I looked for the pressure that brings the band gap of CdSnO2 (P4mm) to 0.580 eV, within 0.008 eV, using r2SCAN+D3(BJ) in VASP 6.6.1. The calculations can only be done at 0, 0.5, 1 and 2 GPa. Any answer has to come from that set.

First run: 0 GPa, giving 0.624 eV.
That first value was too high, and because it came from the setting at the edge of the range, there's just one direction left to try. 1 GPa came next and gave 0.537 eV.
A straight line through the last two runs hits the target at about 0.51 GPa. The nearest setting available is 0.5 GPa, which gives 0.577 eV.
Good enough, as it's inside the tolerance, and the search ends there.